For Cs2BrCl (P4/mmm), we search for the biaxial strain in the (001) plane that gives an electronic permittivity of 3.17 within 0.01, using PBEsol in VASP 6.6.1. A run is possible at -3, -1.5, 0, +1.5 and +3 %, and at no setting in between or beyond.

The search begins at +1.5 %, which gives 3.03. Too low, but one run leaves the direction unknown. We therefore run at 0 %, which yields 3.07. From a linear estimate through the last two points, the target lies near -3.8 %. We take -3 %, the nearest setting, and get 3.17. The target, 3.17, is reached within the tolerance, and the search stops.

The table below gives each run in the sequence in which it took place.

```
strain (%),electronic relative permittivity
1.5,3.03
0,3.07
-3,3.17
```